Worked example: finding the strain along [100] under uniaxial stress at which SnPb4Se2S3 (I4mm) reaches a chosen volume per atom

Let us find the strain along [100] under uniaxial stress at which SnPb4Se2S3 (I4mm) reaches a volume per atom of 26.780 Å³, to within 0.010 Å³. We try settings one at a time, calculating each with SIESTA 5.4.2 at the PBEsol level. Only the settings -0.5, 0, +0.5 and +1 % are open to us, so we work with these.

Run one is at 0 % and yields 26.800 Å³.

With the result too high, we use a piece of physics: stretching a crystal usually gives it more volume. That puts the next setting at -0.5 %, and the calculation gives 26.750 Å³. Here the search runs out of settings. Between the neighbours -0.5 % and 0 % the result passes through 26.780 Å³, but neither lands within the tolerance. We report 0 % as the closest, with 26.800 Å³, and note that a straight line between the two results meets the target at about -0.20 %.